Looking through crystals that contain caesium for a suitable minimum direct gap

This part looks for a crystal among 9 crystals that contain caesium whose minimum direct gap is 1.2 eV, with a tolerance of 0.1 eV. Candidates are calculated one after the other with PBEsol, using the unnamed code. Earlier calculations give the formation energy for every candidate, as shown in the following table.

| candidate | formation energy (eV/atom) |
|---|---|
| Cs2ZrBr6 (Fm-3m) | -1.8339 |
| Cs2HfI6 (Fm-3m) | -1.4684 |
| CsAs4F13 (I-4) | -2.2559 |
| Cs2PtCl6 (Fm-3m) | -1.3581 |
| Cs2PbO3 (Cmcm) | -1.2635 |
| Cs2PtBr6 (Fm-3m) | -1.2207 |
| Cs5AgTe3 (P-62m) | -0.8095 |
| CsCuMoS4 (F-43m) | -0.5612 |
| Cs4CdAsP (R3m) | -0.3812 |

Earlier results for crystals that contain caesium show that those with a higher formation energy mostly have a lower value of the minimum direct gap. This was used to guide the choice of candidates. Starting with Cs2HfI6, the minimum direct gap comes out as 2.0 eV. The value is too high. The next choice is therefore Cs2PtBr6, which has a higher formation energy of -1.2207 eV/atom, and its result is 1.3 eV. This result is close enough to the target of 1.2 eV, so the search ends with this crystal after two runs.